We look for the thickness of a film with (100) faces that gives TiMo (Cmmm) a mean nearest-neighbour distance of 2.680 Å, within 0.002 Å, using SevenNet-l3i5 calculations in SevenNet. Runs can only be set up at the following settings: 4.8, 7.9, 11.1 and 14.3 Å.

A first calculation at 11.1 Å yields 2.670 Å. This is too low, and a single run does not show which way to go, so a second run is made at 4.8 Å. It gives 2.649 Å. The direction has to be reversed, so the next run is at 14.3 Å, which yields 2.681 Å. This result lies within the tolerance, and the search ends here.